## Selecting from crystals that contain indium by band gap

Which of 10 crystals that contain indium has a band gap of 1.37 eV, within 0.05 eV? The band gap is calculated with r2SCAN+rVV10 in VASP, one candidate at a time. The structures were relaxed beforehand with r2SCAN.

Known values of mean atomic mass for the candidates:

```
candidate	structure	mean atomic mass (u)
In4BiSbP2	Cm	106.5
NaInS2	I-42d	50.5
In3Pb2Se2	R-3m	131.0
GaIn2Sb2As	Imm2	103.0
Sc5InN6	C2/m	35.3
Al2InB3Sb3As3	Cm	65.9
InAg2Sn	Cmmm	112.3
In3As2P	C222	87.5
Al2Ga3InAs6	P3m1	69.0
YSc2InN4	Cm	43.7
```

In earlier results for crystals that contain indium, mean atomic mass and band gap mostly move in opposite directions, a higher mean atomic mass coming with lower values of band gap. The next candidate is chosen accordingly.

1. The search starts with Al2Ga3InAs6: 0.72 eV.
2. That is too low, so a crystal with a lower mean atomic mass comes next: YSc2InN4, with 43.7 u. It gives 1.35 eV.

The search therefore ends here with the crystal sought.